# The share of Te replaced by Se required for a chosen volume per atom in AgTe3 (Im-3m)

The problem is to find the share of Te replaced by Se at which the volume per atom of AgTe3 (Im-3m) reaches 23.838 Å³, within 0.400 Å³. Calculations with MACE-MPA-0 in MACE 0.3.16 are used to answer it. The admissible settings for a run are 0, 33.3, 66.7 and 100 %. No other values can be treated.

At 33.3 %, the initial run gives 26.407 Å³.
This value is too high. One run alone cannot show which way to go, so we next calculate at 100 %, with the result 21.848 Å³.
Drawing a straight line through the two most recent points, we expect the target at roughly 71 %. The closest setting we can use is 66.7 %. It gives 23.992 Å³.
This agrees with the target within the tolerance, and the search concludes.